The goal is a defect formation energy of 7.8 eV, within 0.4 eV. There are 9 point defects in crystals that contain nitrogen to choose from, and each is calculated with PBE in VASP only when needed.

Before starting, look at the outward shift of the neighbours of the candidates, which earlier calculations provide:

<table>
<tr><th>candidate</th><th>crystal structure</th><th>defect</th><th>mean outward shift of neighbours (Å)</th></tr>
<tr><td>TiTaCN</td><td>R3m</td><td>Ta vacancy, cell of 27 atoms</td><td>0.053</td></tr>
<tr><td>TaNbN2</td><td>P-6m2</td><td>N vacancy (next to 6 Ta), cell of 31 atoms</td><td>0.010</td></tr>
<tr><td>AlGa5N6</td><td>Cm</td><td>Al-on-Ga antisite (site 1 of 5), cell of 24 atoms</td><td>-0.050</td></tr>
<tr><td>Al2GaN3</td><td>P3m1</td><td>N vacancy (site 5 of 6), cell of 47 atoms</td><td>-0.027</td></tr>
<tr><td>Sc3InN4</td><td>Fmmm</td><td>N vacancy (site 1 of 3), cell of 31 atoms</td><td>0.048</td></tr>
<tr><td>B8PN7</td><td>Cm</td><td>P-on-B antisite (site 4 of 8), cell of 48 atoms</td><td>0.134</td></tr>
<tr><td>Si3Ge3N8</td><td>Imm2</td><td>Si vacancy (4-fold site), cell of 27 atoms</td><td>0.346</td></tr>
<tr><td>Al5Ga2InN8</td><td>P-42m</td><td>Ga-on-Al antisite (site 2 of 2), cell of 32 atoms</td><td>0.054</td></tr>
<tr><td>Al2Ga3InN6</td><td>Cm</td><td>Al-on-Ga antisite (site 1 of 3), cell of 24 atoms</td><td>-0.053</td></tr>
</table>

To pick the next candidate, we use a trend seen in earlier results for point defects in crystals that contain nitrogen: a larger outward shift of the neighbours mostly comes with a higher defect formation energy.

1. The first candidate is the N vacancy in Al2GaN3, with a defect formation energy of 5.6 eV.
2. Since the result is too low, we pick a crystal with a larger outward shift of the neighbours, namely the N vacancy in Sc3InN4 (0.048 Å), and get 2.1 eV.
3. For the N vacancy in Sc3InN4, the value moved the wrong way. The outward shift of the neighbours alone does not decide the outcome, so we keep going. With the value below the target, the P-on-B antisite in B8PN7 is chosen for its larger outward shift of the neighbours of 0.134 Å. It yields 7.7 eV.

The search among the candidates therefore ends with this crystal, whose result lies within the tolerance.